To locate the strain along [001] under uniaxial stress that brings the mean nearest-neighbour distance of CuPt3 (Pmmm) to 2.732 Å (tolerance 0.003 Å), we carried out a series of PBE calculations with CP2K. Calculations are available only at the following settings: -2.4, -1.2, 0, +1.2 and +2.4 %.

The first setting, 0 %, gives a value of 2.718 Å.
It is known that stretching a crystal usually moves its atoms apart. As the value so far was too low, the search moved to +2.4 %, where the result was 2.741 Å.
A straight line through the last two runs reaches the target at about +1.5 %. The nearest available setting, +1.2 %, gives 2.733 Å.
With the target of 2.732 Å reproduced within the tolerance, the search is complete.